Using VASP with optB86b-vdW, we calculate the Drude plasma energy of 9 elemental crystals, one at a time, until one reaches 8.496 eV within 0.100 eV.

We start from the Fermi velocity of the candidates, as found in earlier calculations.

```
candidate,structure,mean Fermi velocity (×10⁵ m/s)
Pb,fcc,13.86
Ir,fcc,7.78
Hf,fcc,4.72
Hf,hcp,3.58
Hf,bcc,4.02
Mo,bcc,7.83
Zr,fcc,4.98
Pb,bcc,12.99
Cu,fcc,11.09
```

Among elemental crystals, a higher Fermi velocity has mostly gone with a higher Drude plasma energy in earlier results. We use this to pick candidates. Ir comes first, and its Drude plasma energy is 10.444 eV. The value is above the target. The next candidate should have a lower Fermi velocity. Hf (bcc) has 4.02 ×10⁵ m/s, and it gives 6.616 eV. Fitting a straight line to the last two results gives a Fermi velocity near 5.87 ×10⁵ m/s. Running Zr, at 4.98 ×10⁵ m/s, yields 6.786 eV. After three runs, the search ends without a match. The results so far, together with the rule guiding the search, place the wanted Fermi velocity between 4.98 ×10⁵ m/s and 7.78 ×10⁵ m/s, but none of the untried candidates falls in that range. The closest result was that of Zr, at 6.786 eV.